At which pressure does the density of InAs (zinc blende) come to 5.71 g/cm³, within 0.02 g/cm³? This is answered by r2SCAN calculations carried out in VASP. Results can be obtained at 0, 1, 2, 3 and 4 GPa and at no intermediate or additional settings.

The calculation at 3 GPa yields 5.79 g/cm³. It is known that pressure raises the density. With the current value too high, 1 GPa was therefore chosen next, and 5.62 g/cm³ was obtained. The linear estimate based on the last two runs is 2.1 GPa. Taking the nearest available setting, 2 GPa, yields 5.71 g/cm³. This is within the tolerance, and the search ends.